Selecting from zinc-doped crystals by substitution energy

Using PET-OMat-S in UPET 0.3.1, we calculate the substitution energy of 12 zinc-doped crystals one after the other until one reaches 0.88 eV within 0.04 eV. Previous calculations provide the change in volume per atom of all candidates, and the following table summarizes them.

| candidate | crystal structure | defect | change in volume (%) |
|---|---|---|---|
| GaInSb2 | P3m1 | Zn-doped, cell of 36 atoms | -1.581 |
| Sc2InN3 | P-3m1 | Zn-doped, +3% biaxial strain in the (0001) plane, cell of 24 atoms | -1.256 |
| YScInN3 | Imm2 | Zn-doped, cell of 30 atoms | -0.694 |
| Ni3Si | Cu3Au type | Zn-doped, cell of 32 atoms | 0.660 |
| MnAl2FeRh4 | P4/mmm | Zn-doped, cell of 32 atoms | 0.216 |
| GaAlP2 | I-42d | Zn-doped, cell of 32 atoms | 0.034 |
| Al2In3AsP4 | Cm | Zn-doped, cell of 30 atoms | -1.513 |
| Ga2Pt | antifluorite | Zn-doped, cell of 24 atoms | -0.153 |
| ScGaCu2O4 | P-3m1 | Zn-doped, cell of 32 atoms | 0.877 |
| Ag3Sn | Pmmn | Zn-doped, cell of 32 atoms | -0.113 |
| Al2CoCu | P4/mmm | Zn-doped, cell of 32 atoms | 0.028 |
| Ga3InP4 | Amm2 | Zn-doped, cell of 32 atoms | -1.737 |

The choice of candidates draws on earlier results for zinc-doped crystals: within this group, a higher substitution energy mostly accompanies a larger change in volume per atom. The first candidate is Zn-doped Ga3InP4, and its substitution energy comes out as 0.00 eV. Too low a value calls for a larger change in volume per atom. With -0.113 %, Zn-doped Ag3Sn fits, and its calculation yields 0.13 eV. The value lies below the target. We therefore choose Zn-doped Ni3Si, with a larger change in volume per atom of 0.660 %, and obtain 1.23 eV. Drawing a straight line through the two latest results, we expect the target at a change in volume per atom of roughly 0.414 %. Zn-doped MnAl2FeRh4, with 0.216 %, lies nearest among the rest. It yields 1.14 eV. The value lies above the target. We therefore choose Zn-doped Al2CoCu, with a smaller change in volume per atom of 0.028 %, and obtain 0.65 eV. The last two results, joined by a straight line, point to a change in volume per atom of about 0.116 %. Of the candidates left, Zn-doped GaAlP2 (0.034 %) comes closest, and its calculation returns 1.09 eV. This search does not reach its target of 0.88 eV. After six runs, the results and the guiding rule confine the change in volume per atom of the wanted crystal to values between 0.028 % and 0.034 %, a range that no untried candidate occupies. The value nearest to it is 1.09 eV, obtained for Zn-doped GaAlP2.